The question addressed here is which pressure brings the elastic constant C12 of SiC (zinc blende) to 141.41 GPa, to within 2.00 GPa, and it is answered by a series of PBEsol calculations with Quantum ESPRESSO. Only the settings 0, 2, 4 and 8 GPa are admissible in the runs, which means that the search proceeds over these values alone.

The first run, at 0 GPa, gives 137.85 GPa. The extreme setting used in the first run produced a value that was too low, which leaves only one side of the range open. The run with 2 GPa follows and gives 145.50 GPa. Since 0 GPa and 2 GPa are adjacent settings whose results bracket the target of 141.41 GPa, and neither result falls within the tolerance, the search closes without success. The best available choice is 0 GPa, at 137.85 GPa, and the straight line joining the two results meets the target at about 0.9 GPa.